The task is to find the pressure that brings the volume per atom of PtTe2 (P-3m1) to 24.6 Å³, within 0.1 Å³. Each run is a calculation with PBE+D3(BJ) in the unnamed plane-wave code. The allowed settings are -2, -1, 0, 0.3, 1.5, 3, 5 and 7.5 GPa, and no others.

At 0 GPa, the calculation gives 24.2 Å³. We have a value that is too low. It is known that pressure lowers the volume per atom. That points the search toward -1 GPa. With -1 GPa we obtain 24.6 Å³. The tolerance is met. The search took two runs.